Which of 10 crystals that contain bismuth has a maximum zone-centre phonon frequency without LO shift of 598.13 cm⁻¹, within 20.00 cm⁻¹? The maximum zone-centre phonon frequency without LO shift is calculated with PET-MAD-S 1.6 in UPET, one candidate at a time.

Previous calculations provide the volume per atom for all candidates:

```
candidate   structure  volume per atom (Å³)
GeBi2Te3Se       Imm2                33.363
AlBi3N4         P-43m                17.728
InCu3PdBi       P-6m2                17.044
Pt2BiN3          P2_1                15.606
AlIn2Bi3         P3m1                36.219
TaNbBi2          Imm2                22.934
Ge2BiSbTe5         Cm                32.798
La2BiTe      I4_1/amd                35.450
Cu3BiAs2P       P-6m2                24.404
Cs2CuBiCl6     P4/mmm                29.867
```

In crystals that contain bismuth, as earlier results show, the maximum zone-centre phonon frequency without LO shift mostly falls as the volume per atom rises: a larger volume per atom goes with a lower maximum zone-centre phonon frequency without LO shift. This guides the search. First comes Cu3BiAs2P, with a maximum zone-centre phonon frequency without LO shift of 345.58 cm⁻¹. The result is below the target. A crystal with a smaller volume per atom is next, AlBi3N4 at 17.728 Å³, and it gives 586.11 cm⁻¹. That settles it: this is the crystal that was looked for.